Of 11 sheets that contain zirconium, the one whose band gap equals 0.6 eV to within 0.1 eV is to be identified. Calculations are done singly, with PBE+D3(BJ) using VASP.

For each candidate, the mean nearest-neighbour distance is available from earlier work and is summarised here.

| candidate | form | mean nearest-neighbour distance (Å) |
|---|---|---|
| ZrPCl | single layer | 2.5821 |
| ZrNCl | single layer | 2.3369 |
| ZrMo2O8 | 3 layers | 1.7910 |
| CeZrS2O2 | single layer | 2.3679 |
| ZrTiP2Cl2 | 2 layers | 2.4979 |
| ZrPtTeSe3 | single layer | 2.5864 |
| ZrSnTe2Se2 | 2 layers | 2.7796 |
| ZrSe2 | 4 layers | 2.6875 |
| ZrTiAs2Br2 | 2 layers | 2.5868 |
| ZrCl | parallel, Cl over Cl | 2.6283 |
| ZrHf2TiS8 | 2 layers | 2.4926 |

The choice is guided by a trend seen in earlier results for sheets that contain zirconium: where the mean nearest-neighbour distance is larger, the band gap is mostly smaller.

1. The search began with ZrNCl. Its band gap came out as 1.9 eV.
2. As the value is too high, the search moved to a larger mean nearest-neighbour distance, choosing ZrCl (2.6283 Å). The calculation gave 0.0 eV.
3. The straight line through the two latest results met the target at a mean nearest-neighbour distance of about 2.5363 Å, and ZrTiP2Cl2, at 2.4979 Å, was the nearest candidate left. It gave 0.0 eV.
4. The value lies below the target. The next calculation was for CeZrS2O2, which has a smaller mean nearest-neighbour distance (2.3679 Å), and the result was 1.0 eV.
5. A linear estimate from the last two results placed the target at a mean nearest-neighbour distance of about 2.4199 Å. The nearest candidate left was ZrHf2TiS8 (2.4926 Å), which gave 0.6 eV.

This identifies the crystal in question, and no further candidates were examined.